To find the pressure at which the volume per atom of Ti2ZnSn (Pmmm) comes to 16.318 Å³ within 0.040 Å³, we ran PBEsol calculations in the unnamed plane-wave code. Calculations could be set up at 0, 1.5, 3, 4.5 and 6 GPa and at no other settings.

The search began at 6 GPa. The result was 15.953 Å³.

Because pressure lowers the volume per atom and the last result was too low, the next setting followed directly: 3 GPa. Its run gave 16.306 Å³. The value was within the tolerance, so we stopped after two runs.